Searching crystals that contain lanthanum for a wanted density of states near the Fermi level

We looked for a crystal among 13 crystals that contain lanthanum whose density of states near the Fermi level is 0.52 states/eV per atom, with a tolerance of 0.03 states/eV per atom. Each candidate was calculated in turn with WC in Quantum ESPRESSO.

We already have the mean atomic mass for all candidates. It is given in the following table.

```
candidate	mean atomic mass (u)
La3GaO (Pm-3m)	100.49
LaIn3 (Cu3Au type)	120.84
LaTi2BiO6 (R32)	53.96
LaGa2 (P6/mmm)	92.79
LaCuO3 (cubic perovskite)	50.09
LaPd5 (P6/mmm)	111.83
La3ScO (Pm-3m)	95.54
LaAg2 (P6/mmm)	118.22
La3InO (Pm-3m)	109.51
LaZn (CsCl type)	102.14
La2CuO4 (I4/mmm)	57.91
LaRh3B (Pm-3m)	91.69
LaNiC2 (Amm2)	55.41
```

Our choice was guided by earlier results for crystals that contain lanthanum, where those with a higher mean atomic mass mostly also have a higher density of states near the Fermi level.

The first candidate is LaRh3B, and its density of states near the Fermi level comes out as 0.73 states/eV per atom.

The result is too high. LaNiC2, with a mean atomic mass of 55.41 u, is a candidate with a lower mean atomic mass, and it gives 0.53 states/eV per atom.

This matches 0.52 states/eV per atom within the tolerance, so the search is over.